Screening crystals that contain strontium for a specified band gap

The aim is to find, among 13 crystals that contain strontium, one with a band gap of 5.8 eV, within 0.1 eV. Candidates are calculated one by one with HSE06@PBE in GPAW 26.7.0. Geometries were taken from a prior relaxation with PBE. For all candidates, the mean atomic mass is known beforehand:

```
candidate     structure  mean atomic mass (u)
BaSrI2O            Ima2                  98.9
SrSe          rock salt                  83.3
SrLi8MgB4O12       P2/m                  15.5
Sr4H4Br3Cl         I4mm                  52.5
Sr2CaCl6         I4/mmm                  47.6
KSrCO3F           P-6m2                  29.4
BaSrIn2O5            Cc                  59.4
Sr2Hf3PbO9       P4/mmm                  70.8
BaSrPb2S4O16         Pm                  42.6
BaSrLiReO6        F-43m                  51.4
Sr3Se2S           P-6m2                  75.5
SrAgSeCl         P4/nmm                  77.5
BaSrHfPbO6        F-43m                  70.7
```

In earlier results for crystals that contain strontium, the band gap is mostly smaller when the mean atomic mass is higher. This is used to choose the next candidate. Starting with BaSrIn2O5 gives a band gap of 2.2 eV. The value is below the target, so SrLi8MgB4O12 comes next. Its mean atomic mass, 15.5 u, is lower, and its result is 6.3 eV. Joining the last two results by a straight line, the target corresponds to a mean atomic mass near 20.9 u. Next is KSrCO3F, at 29.4 u, giving 5.8 eV. This is the crystal that was looked for, after three runs.